The pressure at which the density of RbGaCuAs2 (P-4m2) reaches 5.60 g/cm³, within 0.03 g/cm³, was determined from LDA calculations performed with Quantum ESPRESSO. The available settings are restricted to 0, 2, 4, 6 and 8 GPa.

A first run at 6 GPa gave 5.51 g/cm³. The value obtained so far was too low. Since pressure raises the density, the search moved to 8 GPa, which gave 5.66 g/cm³. The target of 5.60 g/cm³ falls between the results obtained with 6 GPa and 8 GPa, which are neighbouring settings, yet neither result lies within the tolerance. The nearer value, 5.66 g/cm³, corresponds to 8 GPa. An estimate of approximately 7.2 GPa is obtained by linear interpolation.